Among 8 crystals that contain nitrogen, the task is to find a crystal whose band gap is 3.66 eV to within 0.08 eV. The band gap is calculated with PBEsol, in PySCF 2.15.1, candidate by candidate. Before the calculations, the structures were relaxed using r2SCAN.

Known values of mean atomic mass for all candidates are as follows.

| candidate | mean atomic mass (u) |
|---|---|
| TiGaN2 (P4/mmm) | 36.4 |
| YSc4InN6 (P2/m) | 39.0 |
| NbN (WC type) | 53.5 |
| TaWMo2N4 (Amm2) | 76.6 |
| SiGe4SnN8 (Pm) | 39.2 |
| Zr2TiZn3N6 (P31m) | 42.5 |
| TiZnN2 (P3m1) | 35.3 |
| GaB3N4 (P-43m) | 19.8 |

Earlier results suggest that, within crystals that contain nitrogen, the band gap is mostly smaller where the mean atomic mass is higher. This informs the next choice.

1. The first candidate is TaWMo2N4, with a band gap of 0.00 eV.
2. Too low, so the search moves to a lower mean atomic mass and takes TiZnN2, with 35.3 u. The result is 1.02 eV.
3. Below target. Next is GaB3N4, whose mean atomic mass is lower, at 19.8 u. It returns 3.64 eV.

The result is close enough to the target, and the search among crystals stops here.